Target: a density of 6.01 g/cm³ for Ge3Sn5O8 (Imm2), within 0.01 g/cm³. The setting varied is biaxial strain in the (001) plane, and each run uses r2SCAN+rVV10 in the unnamed plane-wave code. The choice of setting is confined to 0, +0.75, +1.5 and +2.25 %.

The search starts at 0 %, which gives 6.13 g/cm³.

Current value: too high. As stretching a crystal usually lowers its density, the search turns to +1.5 %, which returns 6.01 g/cm³. That meets the target of 6.01 g/cm³ within the tolerance, and the search stops after two runs.